Runs with PBE0@PBE in GPAW are used to determine the pressure at which ZrPb3O5 (I4/mcm) has a minimum direct gap of 3.174 eV, within 0.010 eV. All structures used here had previously been relaxed with PBEsol. Results can only be obtained for 0, 1.5, 3 and 6 GPa.

At 0 GPa, the first calculation gives 3.393 eV. With the first result too high at an end of the range, only one side of the settings was left to try. Setting 3 GPa came next and yielded 3.256 eV. A straight line through the last two runs reaches the target at about 4.8 GPa. The nearest available setting is 6 GPa, which gives 3.168 eV. As this is within the tolerance around the target, the search ends.